**Setting the lattice parameter c of In4BP5 (Cm) by share of In replaced by Al**

Target: a lattice parameter c of 9.89 Å for In4BP5 (Cm), to within 0.03 Å, by varying the share of In replaced by Al. Calculations were done with GFN1-xTB in tblite 0.8.0. The settings open to us are limited to 0, 50, 75 and 100 %.

We started at 100 %, which gives 9.30 Å. The opening run used the end setting and fell short. Only one side of the range is left to try, so the next run uses 50 %, giving 9.49 Å. The result moved towards the target without reaching it. Going further, to 0 %, gives 9.89 Å. That meets the tolerance, and the search finishes after three runs.